The aim is a mean nearest-neighbour distance of 1.954 Å for Li5TaO5 (C2/m), within 0.001 Å, by changing the strain along [100] under uniaxial stress. Each setting was calculated with PET-MAD-S 1.6, using UPET. Keep in mind that we can only run the calculations at -0.75, 0, +0.75 and +1.5 %, so the answer has to be one of those settings.

The first run, at 0 %, gives 1.957 Å. The current result is too high, and stretching a crystal usually moves its atoms apart. Putting those two together, the next setting to try was -0.75 %. It gave 1.953 Å. This result is within the tolerance, which ends the search.